Among 14 crystals of space group P2/m, one with a mean nearest-neighbour distance of 3.0325 Å, within 0.0300 Å, is wanted. The calculations are done with PBE+D3(BJ) in the unnamed code, candidate by candidate.

The table below lists the mean atomic mass of each candidate, which is already known.

```
candidate  mean atomic mass (u)
HfPtSe2S2                 99.27
CoNiO4                    30.27
NbPtSe4                  100.64
CaCdI4                   110.01
TaAsBr8                   89.51
TaSbF8                    45.47
HfSnSe2S2                 86.54
TaSbCl8                   58.63
As4Te3S3                  77.87
CaCdBr4                   78.68
ZrPtSe2S2                 84.73
In4Se3S3                  79.24
ScTaP2Cl2                 59.79
TiPtSe2S2                 77.50
```

Earlier results for crystals of space group P2/m show that those with a higher mean atomic mass mostly have a larger mean nearest-neighbour distance. We use this to guide the choice of the next candidate.

The first candidate is In4Se3S3, with a mean nearest-neighbour distance of 2.6267 Å.

Since the result is below the target, we look for a higher mean atomic mass. CaCdI4, at 110.01 u, gives 3.0367 Å.

This crystal is the one we were looking for, so the search ends after two runs.